## CaZn3O4 (Amm2): reaching a target gap between filled and empty levels by varying the share of O replaced by N

Here I looked for the share of O replaced by N that gives CaZn3O4 (Amm2) a gap between filled and empty levels of 1.213 eV, allowing a deviation of 0.060 eV. All runs used r2SCAN in GPAW. One thing to be aware of is that the setting cannot be varied freely. Runs are possible at 0, 6.25, 12.5 and 25 % and at no other values.

I started at 6.25 %, which gives 1.389 eV. The value is too high, but a single run cannot show which way the setting should change. A second run at 25 % gives 0.382 eV. Now the target is caught between 6.25 % and 25 %, so 12.5 % comes next. It gives 1.246 eV. This result is within the tolerance, which ends the search.